We search 17 crystals of three elements for a Young's modulus of 129.31 GPa, allowing 7.00 GPa. One candidate at a time is calculated with PBE in SIESTA 5.4.2. The volume per atom of every candidate is already known from earlier calculations. The table lists these values.

| candidate | volume per atom (Å³) |
|---|---|
| YScN2 (P3m1) | 15.68 |
| LaZn3Si2 (P6/mmm) | 18.44 |
| CdCuO2 (P4/mmm) | 11.99 |
| TiInO3 (cubic perovskite) | 12.06 |
| Zn4CdS5 (I-4m2) | 21.00 |
| Na4H3F (Pm-3m) | 13.82 |
| Na4PtO4 (I4/m) | 13.94 |
| HgRu2Si (P4/mmm) | 15.07 |
| In3CoCu (P3m1) | 19.01 |
| Na3LiH4 (Pm-3m) | 12.88 |
| NbAg3S4 (P-43m) | 27.78 |
| CdGeN2 (P3m1) | 14.28 |
| ZnGeN2 (R3m) | 12.12 |
| AlInO3 (cubic perovskite) | 10.36 |
| Ba2SeS (P4/mmm) | 35.48 |
| Hg4SeS3 (P-43m) | 27.03 |
| La3InC (Pm-3m) | 29.22 |

Guide for the search: in earlier results for crystals of three elements, a larger volume per atom mostly came with a lower Young's modulus.

For the first candidate, NbAg3S4, the result is 32.95 GPa. Too low, so we move to a smaller volume per atom. For HgRu2Si, with 15.07 Å³, the result is 216.48 GPa. Joining the last two results by a straight line gives a volume per atom of about 21.11 Å³. Among those left, Zn4CdS5, at 21.00 Å³, is nearest. Its result is 73.31 GPa. The linear estimate from the last two results places the target near a volume per atom of 18.68 Å³. The closest candidate left is LaZn3Si2 (18.44 Å³), which yields 95.67 GPa. The result is too low. With a smaller volume per atom of 15.68 Å³, YScN2 is next and gives 130.67 GPa. This crystal is the one sought, and the search ends.